Using AM05 in SIESTA 5.4.2, we calculate the ionisation energy of one candidate after another from 12 films that contain sulfur until one comes within 0.050 eV of 5.620 eV.

The table below lists the mean nearest-neighbour distance of each candidate, taken from earlier calculations.

| candidate | crystal structure | film | mean nearest-neighbour distance (Å) |
|---|---|---|---|
| KYS2(11-20) | R-3m | 8.1 Å | 2.75 |
| ZnHgS2(11-20) | R3m | 5.9 Å | 2.35 |
| Zn5TeSe2S2(100) | I-4m2 | 6.1 Å | 2.39 |
| Cd3Hg3Te2S4(11-20) | – | 7 Å, S at the surface | 2.64 |
| MgS(001) | rock salt | 15.5 Å | 2.57 |
| Cd3TeSeS(010) | Cm | 4.3 Å | 2.55 |
| Zn3Cd2S5(11-20) | R3m | 7.8 Å | 2.34 |
| Na4SeS(101) | P4/mmm | 15.3 Å | 2.86 |
| Cd2SeS(100) | Pmn2_1 | 6.4 Å | 2.52 |
| ZnCd2SeS2(11-20) | P3m1 | 6.2 Å | 2.42 |
| NaBiSeS(11-20) | R3m | 4.1 Å | 2.64 |
| Hg2TeS(11-20) | R3m | 8.8 Å | 2.58 |

Earlier results for films that contain sulfur show that those with a larger mean nearest-neighbour distance mostly have a lower ionisation energy. This guides the choice of the next candidate. The first candidate is Hg2TeS(11-20), whose ionisation energy comes out as 5.107 eV. That is too low, so the next candidate is a crystal with a smaller mean nearest-neighbour distance: ZnCd2SeS2(11-20), whose mean nearest-neighbour distance is 2.42 Å. It gives 5.678 eV. As the result lies above the target, the next choice is Cd2SeS(100), with a larger mean nearest-neighbour distance of 2.52 Å. It gives 5.625 eV. This crystal is therefore the one we were looking for, and no further candidates need checking.